Picking a crystal by its effective electron mass from crystals that contain gallium

To find which of 8 crystals that contain gallium has an effective electron mass of 0.16 mₑ, within 0.01 mₑ, we run PBEsol calculations in Quantum ESPRESSO on one candidate at a time.

Earlier calculations give the band gap of each candidate:

| candidate | band gap (eV) |
|---|---|
| GaSbO4 (C2/m) | 1.323 |
| Al2Ga5InN8 (I-4m2) | 1.710 |
| ScAl2GaN4 (R-3m) | 1.232 |
| La2AlGaO6 (P4/mcc) | 3.419 |
| AlGaIn3P5 (R3m) | 0.769 |
| Y2Al3Ga3N8 (Pm) | 2.268 |
| Y2Ga3InN6 (P31m) | 0.960 |
| Y2ScAlGa4N8 (C2/m) | 1.313 |

Earlier results for crystals that contain gallium show that those with a larger band gap mostly have a larger effective electron mass. We use this to guide the choice.

Starting with GaSbO4, we get an effective electron mass of 0.23 mₑ.

This lies above the target. A crystal with a smaller band gap comes next, namely AlGaIn3P5 (0.769 eV), and the result is 0.10 mₑ.

A linear estimate from the last two results points to a band gap near 1.025 eV. The closest remaining candidate is Y2Ga3InN6, at 0.960 eV, which gives 0.16 mₑ.

So this is the crystal we wanted, found after three runs.